Calculations with PBE+D3(BJ), run in GPAW 26.7.0, are used to find the pressure that brings the change in volume per atom of ReMoS4 (P-6m2) to -1.918 %, allowing 0.100 % either way. Only certain settings are open to the calculations here, namely 0.5, 1, 1.5 and 2 GPa.

The first run, at 2 GPa, gives -3.343 %.

The search began at an extreme setting, and the result came out too low. That leaves settings on one side only. Trying 1 GPa next gives -1.854 %.

That is within the tolerance, so the search stops here.

Between the runs, an interpolation puts exactly -1.918 % at about 1.043 GPa.